Solution: a crystal among crystals of space group R3m with a set elastic constant C11

Problem: find a crystal among 11 crystals of space group R3m with an elastic constant C11 of 90 GPa, within 7 GPa. Method: calculate the elastic constant C11 with MACE-MPA-0+D3(BJ) in MACE, candidate by candidate. The table below lists the volume per atom of every candidate, taken from earlier calculations.

<table>
<tr><th>candidate</th><th>volume per atom (Å³)</th></tr>
<tr><td>MgZn3CdSe5</td><td>24.60</td></tr>
<tr><td>Sc2Te2Se</td><td>26.64</td></tr>
<tr><td>InSe</td><td>30.19</td></tr>
<tr><td>SiPbAsP</td><td>26.36</td></tr>
<tr><td>MgZn3CdO5</td><td>12.89</td></tr>
<tr><td>WS2</td><td>17.67</td></tr>
<tr><td>MgZn4Te5</td><td>29.53</td></tr>
<tr><td>ScAgPt3O8</td><td>12.50</td></tr>
<tr><td>CaMgPBr</td><td>23.83</td></tr>
<tr><td>MgZn3CdS5</td><td>21.13</td></tr>
<tr><td>BaYbPCl</td><td>29.42</td></tr>
</table>

Earlier results for crystals of space group R3m show that those with a larger volume per atom mostly have a lower elastic constant C11. This guides the choice. For the first candidate, MgZn3CdO5, the calculation gives 177 GPa. Too high. A larger volume per atom should help, so the next candidate is MgZn3CdS5, with a volume per atom of 21.13 Å³. It gives 108 GPa. A straight line through the last two results puts the target at a volume per atom of about 23.28 Å³. Among the remaining candidates, CaMgPBr comes nearest, with 23.83 Å³, and gives 89 GPa. The search is therefore complete after three runs, and this crystal is the answer.